This section finds, by PBEsol calculations in VASP, the biaxial strain in the (0001) plane at which the density of Cd4As2S (P3m1) comes within 0.01 g/cm³ of 5.32 g/cm³. Calculations are available only at -3, -2, -1 and 0 %.

At -2 %, the calculation yields 5.40 g/cm³. The result is too high. The next setting, 0 %, was taken on the side indicated by the fact that stretching a crystal usually lowers its density. It gave 5.24 g/cm³. A straight line through the last two results puts the target near -1.0 %. At -1 %, the nearest setting available, the value is 5.32 g/cm³. This satisfies the tolerance for the target value 5.32 g/cm³, and the search ends after three runs.